Among 11 crystals of two elements, we seek one with a maximum zone-centre phonon frequency without LO shift of 640.96 cm⁻¹, allowing a deviation of 30.00 cm⁻¹. Each candidate is calculated separately with PBE, using Quantum ESPRESSO. Values of the bulk modulus for all candidates, taken from earlier calculations, appear in the following table.

| candidate | structure | bulk modulus (GPa) |
|---|---|---|
| MgTe | NiAs type | 46.5 |
| InP | wurtzite | 59.7 |
| SiO2 | I4_1/amd | 222.3 |
| GaN | wurtzite | 174.4 |
| Zr3Hf | Cu3Au type | 94.5 |
| AlF3 | ReO3 type | 122.0 |
| VN | WC type | 334.5 |
| RbF | P6_3/mmc | 19.8 |
| RbF | zinc blende | 17.4 |
| SiO2 | P3_221 | 31.3 |
| PbCl2 | fluorite | 37.4 |

Earlier results for crystals of two elements show that those with a higher bulk modulus mostly have a higher maximum zone-centre phonon frequency without LO shift, and this guided the choice of candidates.

Calculating InP first yields a maximum zone-centre phonon frequency without LO shift of 314.86 cm⁻¹.

Since the value lies below the target, the search moves to a higher bulk modulus and takes GaN (174.4 GPa), which yields 658.87 cm⁻¹.

With this the search ended, since this crystal meets the target of 640.96 cm⁻¹, after two runs in total.